### Finding the pressure that gives YNbO4 (P-4m2) a chosen volume per atom

Aim: find the pressure at which YNbO4 (P-4m2) has a volume per atom of 11.258 Å³, within 0.040 Å³. Method: MACE-MPA-0, run in MACE 0.3.16. No setting other than 0, 4, 8, 12 and 16 GPa can be run.

Starting at 0 GPa, the value comes out at 11.792 Å³.

4 GPa is tried next because the value so far is too high and pressure lowers the volume per atom. The result is 11.515 Å³.

Drawing a straight line through the last two results puts the target near 7.7 GPa. At 8 GPa, the nearest available, the value is 11.282 Å³.

This lies close enough to the target of 11.258 Å³, and the search stops after three runs.

The runs so far, listed in the order in which they were carried out.

| pressure (GPa) | volume per atom (Å³) |
|---|---|
| 0 | 11.792 |
| 4 | 11.515 |
| 8 | 11.282 |